**Crystals of two elements: selection by electronic permittivity**

Calculations with PBEsol+D3(BJ)-ATM in the unnamed plane-wave code are made for one candidate at a time to find which of 9 crystals of two elements has an electronic permittivity of 2.0 to within 0.1.

For each candidate, the band gap from earlier calculations is as follows.

| candidate | band gap (eV) |
|---|---|
| MgBr2 (rutile) | 3.2 |
| MgCl2 (rutile) | 4.7 |
| MgH2 (rutile) | 3.5 |
| MgF2 (rutile) | 7.0 |
| MgS (rock salt) | 2.8 |
| GaN (zinc blende) | 1.8 |
| BeS (zinc blende) | 2.9 |
| AlN (zinc blende) | 3.2 |
| ThO2 (fluorite) | 4.4 |

Guiding rule, from earlier results for crystals of two elements: the band gap and the electronic permittivity mostly move in opposite directions, so a larger band gap points to a lower electronic permittivity.

Starting with GaN, the calculated electronic permittivity is 5.9. Above target. The next candidate, MgCl2, has a larger band gap of 4.7 eV and returns 3.1. Too high. Moving to a larger band gap, MgF2 (7.0 eV) is calculated and yields 2.0. This is the crystal that was looked for, and the search ends.